### Selecting, from crystals of space group Pmm2, a crystal of given formation energy

Among 12 crystals of space group Pmm2, one with a formation energy of 0.509 eV/atom within 0.100 eV/atom is sought. Candidates are calculated one after the other with PBEsol using SIESTA 5.4.2.

The following table lists the mean nearest-neighbour distance of the candidates, taken from earlier calculations.

| candidate | mean nearest-neighbour distance (Å) |
|---|---|
| AlGaSbAs | 2.54 |
| Sr2Cu2SiGe | 2.67 |
| AgAsPI | 2.58 |
| GaTlAsP | 2.48 |
| AuAsPI | 2.57 |
| BaZr2PbO6 | 2.19 |
| CuAsPI | 2.52 |
| Ba2TiSnO6 | 2.14 |
| La2ScTa | 3.20 |
| AlGaSbN | 2.15 |
| Ni2AgSn | 2.65 |
| GaAg6Bi | 2.87 |

In selecting candidates, use is made of the observation, based on earlier results for crystals of space group Pmm2, that a larger mean nearest-neighbour distance is mostly associated with a higher formation energy.

As the first candidate, GaAg6Bi is calculated, yielding a formation energy of 0.095 eV/atom.

To raise the result, a candidate with a larger mean nearest-neighbour distance is selected, namely La2ScTa (3.20 Å). It yields 0.461 eV/atom.

With this result, the crystal sought has been found, the target of 0.509 eV/atom having been met after two runs.